Question: which biaxial strain in the (111) plane gives NbNiSi (half-Heusler) a volume per atom of 15.011 Å³, to within 0.020 Å³? Runs with CP2K at the PBE level settle it. No setting other than -2.25, -1.5, -0.75 and 0 % can be run.

The run at −0.75 % comes first and gives 15.126 Å³.

−2.25 % is run next, because the value is too high and stretching a crystal usually gives it more volume. It gives 14.915 Å³.

A straight line through the last two runs reaches the target near −1.57 %. The nearest available setting, −1.5 %, gives 15.015 Å³.

The result is within tolerance, which ends the search after three runs.

The table lists every run above in order.

```
strain (%)	volume per atom (Å³)
-0.75	15.126
-2.25	14.915
-1.5	15.015
```